**A crystal with a target effective electron mass among crystals that contain nitrogen**

To find which of 11 crystals that contain nitrogen comes within 0.04 mₑ of an effective electron mass of 0.81 mₑ, I ran PBEsol in VASP 6.6.1 for one candidate at a time. Previous calculations provide the band gap for all candidates, as follows:

| candidate | structure | band gap (eV) |
|---|---|---|
| ZnCdC4S4N4 | I-4 | 3.5 |
| Sc6AlInN8 | Cm | 0.4 |
| Y5GaN6 | Amm2 | 0.8 |
| Sc2GaBN4 | Pm | 1.8 |
| Mg2ZnAl2Si3N8 | Pm | 2.1 |
| Y3ScSi6N8O6 | Cm | 2.6 |
| LuSc3N4 | P-43m | 2.2 |
| Hf2N2O | Cm | 1.8 |
| Sc2Al2InN5 | Immm | 1.3 |
| MgGa2GeN4 | I-4 | 2.0 |
| Al5GaP2N4 | P31m | 0.9 |

The choice of candidates rests on earlier results for crystals that contain nitrogen: those with a larger band gap mostly have a larger effective electron mass.

The search begins with Sc2Al2InN5, whose effective electron mass is 0.65 mₑ. The result is below the target, so I took Sc2GaBN4, with a larger band gap of 1.8 eV. It gives 0.80 mₑ. This is the crystal I was looking for, so the search ends here.